**Determination of the pressure that yields a prescribed lattice parameter c in Ga4As3P (Pm)**

The aim is a lattice parameter c of 6.7366 Å for Ga4As3P (Pm), with a tolerance of 0.0030 Å. The required pressure is located by a series of PET-OMAD-S+D3(BJ) calculations in UPET. The settings considered here are restricted to 0, 0.5, 1, 1.5 and 2 GPa.

The first run, at 2 GPa, yields 6.7112 Å. It is known that pressure usually shortens the lattice parameters. With the current value too low, the calculation was therefore repeated at 1.5 GPa, which yielded 6.7248 Å. From a straight line through the two most recent results, the target is expected at about 1.07 GPa. The run is made at 1 GPa, the nearest available setting, and gives 6.7387 Å. The result is therefore sufficiently close to the target of 6.7366 Å, and no further runs were needed.